The question considered here is which biaxial strain in the (001) plane gives KNbO3 (cubic perovskite) a band gap of 1.476 eV, to within 0.005 eV. It is answered with PBEsol calculations carried out in GPAW. The set of settings at which calculations were possible is limited to 0, +0.75, +1.5 and +2.25 %.

Calculated at 0 %, the value is 1.510 eV. A value that is too high at an extreme setting leaves only one direction open. Accordingly, +1.5 % was examined next, and it gave 1.437 eV. A linear estimate from the last two runs places the target near +0.70 %. The closest setting that can be used is +0.75 %, and there the value is 1.474 eV. This value meets the target of 1.476 eV within the tolerance, so no further runs are required.